### Finding the biaxial strain in the (001) plane that sets the volume per atom of Cu4Pd (P4_2/m)

The volume per atom of Cu4Pd (P4_2/m) should come to 12.15 Å³, give or take 0.01 Å³. We vary the biaxial strain in the (001) plane and compute the volume per atom with PBEsol in VASP. We can only run the calculations at -2.4, -1.2, 0, +1.2 and +2.4 %.

At 0 %, the first run gives 12.07 Å³.

The current value is too low, and stretching a crystal usually gives it more volume. We therefore try +1.2 % and get 12.15 Å³. This lies within the tolerance of the target. The search took two runs.